Which of 11 crystals of space group P4/mmm has an elastic constant C33 of 309.0 GPa, within 8.0 GPa? We calculate the elastic constant C33 one candidate at a time with SevenNet-l3i5 in SevenNet.

Below is the mean nearest-neighbour distance of each candidate, as obtained in earlier calculations.

\begin{tabular}{lr}
\hline
candidate & mean nearest-neighbour distance (Å) \\
\hline
TiVCN & 2.0900 \\
NaLaTi2O6 & 2.0999 \\
GaNi5As & 2.3962 \\
Sr2NbAsO6 & 2.1692 \\
Mg2SnPI3 & 2.9275 \\
Al4CuAg & 2.5419 \\
ScInN2 & 2.3023 \\
Ba2TiWO6 & 2.1877 \\
TaCo2Ru & 2.6512 \\
La2TiFeO6 & 2.1112 \\
GeSnS2 & 2.8315 \\
\hline
\end{tabular}

Among crystals of space group P4/mmm, a larger mean nearest-neighbour distance has mostly gone with a lower elastic constant C33 in earlier results, and the search uses this as a guide.

First, Ba2TiWO6: the result is 262.4 GPa.

To raise the value, the next candidate has a smaller mean nearest-neighbour distance. This is NaLaTi2O6 at 2.0999 Å, giving 304.6 GPa.

The result is close enough to 309.0 GPa, and this crystal completes the search.